# Films that contain tellurium screened for electron affinity

Target: an electron affinity of 3.569 eV, within 0.030 eV. Candidates: 9 films that contain tellurium. Method: HSE06@PBE in GPAW 26.7.0, one candidate per run. Geometry relaxation had been carried out with PBEsol and was not repeated here.

Values of band gap for each candidate, from earlier calculations, are listed below.

```
candidate            crystal structure                     film  band gap (eV)
ZrGeTe4(110)                    Cmc2_1                    7.7 Å            1.2
Mg5Zn5Te4Se6(11-20)                  –  10 Å, Te at the surface            3.1
Si2Te3O10(001)                       –   9 Å, Si at the surface            4.9
ZnBeTeS(010)                        Cm                    9.7 Å            2.8
NaInTeSe(100)                     C2/m                   12.0 Å            2.4
LiBiTeSe(100)                   Pmn2_1                    4.5 Å            1.8
Cs2TeCl6(111)                    Fm-3m                   18.1 Å            3.5
Sn2TeSe(11-20)                    R-3m                    8.7 Å            0.9
CdTe(110)                  zinc blende                    9.1 Å            2.1
```

Among films that contain tellurium, a larger band gap has mostly been found together with a smaller electron affinity in earlier results. This trend is used to select candidates.

First run: Si2Te3O10(001), with an electron affinity of 2.692 eV. Since the value is below the target, CdTe(110) is chosen next for its smaller band gap of 2.1 eV. It yields 3.550 eV. With this result the target of 3.569 eV is met. This is the crystal sought.